## Finding the strain along [001] under uniaxial stress that gives Sr2HfTiO6 (Fm-3m) a chosen volume per atom

Here the volume per atom of Sr2HfTiO6 (Fm-3m) should come out at 12.985 Å³, within 0.010 Å³. The unknown is the strain along [001] under uniaxial stress. We search for it with PBE runs in GPAW 26.7.0. Bear in mind that the runs are limited to -3.6, -2.4, -1.2 and 0 %.

The first run is at 0 %. It gives 13.259 Å³. The result so far is too high. Physics gives a guide here: stretching a crystal usually gives it more volume. Following it, we choose −2.4 % and obtain 13.080 Å³. A straight line through the last two runs reaches the target at about −3.7 %. The nearest setting available is −3.6 %. It gives 12.992 Å³. That is close enough to 12.985 Å³. The search stops after three runs.